Calculations with r2SCAN in VASP are used to determine the biaxial strain in the (0001) plane at which Zr6CN3 (R3) has a volume per atom of 14.150 Å³, within 0.040 Å³. Calculations are available only at -4.5, -3, -1.5 and 0 %, so the question can be answered only for these settings.

For the first run, at 0 %, the value obtained is 14.717 Å³. Given that stretching a crystal usually gives it more volume, and that the present value is too high, the setting -3 % follows. Its result is 14.129 Å³. This lies within the tolerance, and the search ends. By interpolation between the runs, the value of exactly 14.150 Å³ corresponds to about -2.89 %.